### Determination of the share of I replaced by Br at which BiI (C2/m) attains a prescribed mean nearest-neighbour distance

The task is to find the share of I replaced by Br at which the mean nearest-neighbour distance of BiI (C2/m) reaches 3.08 Å, within 0.01 Å. This is answered by calculations with r2SCAN+D3(BJ) in the unnamed code. A run may be performed at each of the settings 0, 25, 50, 75 and 100 %, but at no other setting.

Starting at 75 %, the calculation gives 2.97 Å. This is below the target. To learn which way to go, a second run is made at 50 %, which gives 3.00 Å. The change was in the right direction but too small. Moving further, to 0 %, gives 3.08 Å. The target is thus met within the tolerance, and the search concludes after three runs.

The table below summarises every run described so far, arranged in the order of execution.

\begin{tabular}{lr}
\hline
share replaced (\%) & mean nearest-neighbour distance (Å) \\
\hline
75 & 2.97 \\
50 & 3.00 \\
0 & 3.08 \\
\hline
\end{tabular}